Among 15 films with (11-20) faces, we look for one whose surface energy comes to 1.83 J/m², allowing 0.08 J/m². The surface energy is obtained with PET-OMat-S in UPET 0.3.1, candidate by candidate.

As a starting point, the mean nearest-neighbour distance of each candidate is taken from earlier calculations and shown in the table.

```
candidate	crystal structure	film	mean nearest-neighbour distance (Å)
TiSiC2(11-20)	P3m1	6.4 Å	1.8840
Mg4Se3S(11-20)	P-6m2	8.9 Å	2.5299
ZnCdSe2(11-20)	R3m	4.1 Å	2.4605
Si5GeC2(11-20)	R3m	6.5 Å	2.0614
GaAlP2(11-20)	P3m1	9.6 Å	2.3529
NaCrS2(11-20)	R-3m	5.3 Å	2.4296
SiC(11-20)	P-6m2	10.8 Å	1.7227
NaYbS2(11-20)	R-3m	3.9 Å	2.5889
Ga2In3As4P(11-20)	R3m	8.4 Å	2.5242
TaCo2Cu(11-20)	P3m1	8.0 Å	2.4050
Cs4PBr(11-20)	R-3m	9.4 Å	3.4677
SiGePbC(11-20)	P3m1	7.6 Å	2.0821
Ge2SnTe2Se(11-20)	P3m1	6.3 Å	2.6825
Zn3Cd2TeS4(11-20)	R3m	4.1 Å	2.3521
Ta2AlC(11-20)	R-3m	7.7 Å	2.2919
```

In the search that follows, one guide is the trend seen earlier for films with (11-20) faces: where the mean nearest-neighbour distance is larger, the surface energy is mostly lower.

1. The first candidate is Ge2SnTe2Se(11-20), whose surface energy comes out at 0.34 J/m².
2. The result lies below the target. The next candidate therefore has a smaller mean nearest-neighbour distance, namely TiSiC2(11-20) at 1.8840 Å, and gives 1.87 J/m².

With this result inside the tolerance, the search among the crystals stops here.